## Exercise: matching a band gap within a set of crystals that contain lead

The task is to find, among 12 crystals that contain lead, a crystal whose band gap is 2.182 eV within 0.100 eV. Each candidate is computed in turn with SCAN in GPAW 26.7.0. Before these calculations, all structures were relaxed with a different method, PBEsol. We start from the mean atomic mass, which is known for all candidates:

\begin{tabular}{lrr}
\hline
candidate & structure & mean atomic mass (u) \\
\hline
PbC & R-3m & 109.61 \\
PbTiO3 & P4mm & 60.61 \\
Si2Ge4SnPb & P3m1 & 84.07 \\
TiSnPb2O6 & P4/mmm & 67.70 \\
BaZr2PbO6 & Amm2 & 62.30 \\
Pb3SeS2 & P-3m1 & 127.45 \\
CdPbTeSe & R3m & 131.55 \\
TiSnPb2O6 & Pmm2 & 67.70 \\
Li6PtPb2 & P-62m & 72.35 \\
Pb2SeS & P4/mmm & 131.36 \\
HgPbTeSe & R3m & 153.59 \\
Li8PbO6 & R-3 & 23.91 \\
\hline
\end{tabular}

To guide the choice, we use a trend from earlier results for crystals that contain lead: those with a higher mean atomic mass mostly have a smaller band gap.

The first candidate is Li6PtPb2, whose band gap comes out as 0.000 eV. Too low, then. Next is Li8PbO6, whose mean atomic mass of 23.91 u is lower, and it yields 3.000 eV. To bring the result down, the search picks a crystal with a higher mean atomic mass: PbTiO3 (60.61 u). It gives 2.101 eV. That result matches the target of 2.182 eV, and the search stops after three runs.